The question is at which biaxial strain in the (001) plane the strain normal to the plane of Ni4SiGe3 (Pm) comes to -1.38 %, within 0.20 %. It was answered by calculations with PBE using VASP. Only the values -2, -1, +1 and +2 % can be sampled in the calculations.

The first run, at +2 %, gave -2.01 %. Because a crystal that is stretched in a plane usually gets thinner across it, a value that is too low indicates on which side the next setting should lie. Accordingly, +1 % was tried, with a result of -0.96 %. No setting was found to meet the target. Results for +1 % and +2 %, which are adjacent among the available settings, enclose -1.38 %, yet both lie outside the tolerance. Linear interpolation places the target near +1.4 %. The closest result, -0.96 %, was obtained for +1 %.